At which strain along [110] under uniaxial stress does the effective hole mass of Sr2MnO4 (I4/mmm) reach 2.31 mₑ, within 0.02 mₑ? Calculations with r2SCAN in VASP 6.6.1 answer this. Calculations can be done at -2, -1, 0, +1 and +2 % and at no other setting.

The first run, at 0 %, gives 2.24 mₑ. This is too low, and one run does not show which way to go, so a second run is made at +1 %. It gives 2.31 mₑ. This agrees with 2.31 mₑ to within the tolerance, and the search is complete.